Calculations with MS2 in VASP 6.6.1 are used, one candidate at a time, to find which of 13 crystals that contain magnesium reaches a band gap of 1.175 eV, allowing 0.200 eV. The crystal structures used here had been relaxed beforehand with PBEsol. The candidates are listed below together with their known mean atomic mass.

```
candidate,structure,mean atomic mass (u)
MgZnAl4O8,F-43m,23.26
MgSc4ZnO8,F-43m,28.39
Mg2ZrTiO6,R3,28.37
Mg6AsP3,R-3m,31.37
CaMgTi2O6,I-42m,25.61
MgZnTe2,P3m1,86.22
MgIn2GeO6,P4/mmm,42.26
MgVSbO6,Cm,32.56
Mg4TeSeS2,R3m,45.99
MgAg2SiTe4,I-4,97.32
MgCu2SiSe4,Pmn2_1,61.92
MgRe4O8,R-3m,69.01
MgMn4O8,R-3m,28.62
```

Among crystals that contain magnesium, a higher mean atomic mass has generally gone together with a smaller band gap in earlier results, which helps to decide which candidate to try.

First to be calculated is MgZnAl4O8, which comes out at 4.753 eV. Since the result lies above the target, the next candidate should have a higher mean atomic mass. The crystal MgRe4O8, with 69.01 u, gives 0.000 eV. By a linear estimate from the last two results, the target corresponds to a mean atomic mass near 57.70 u. The closest remaining candidate is MgCu2SiSe4 (61.92 u), which yields 1.332 eV. The answer is therefore MgCu2SiSe4, with 1.332 eV, found in three runs.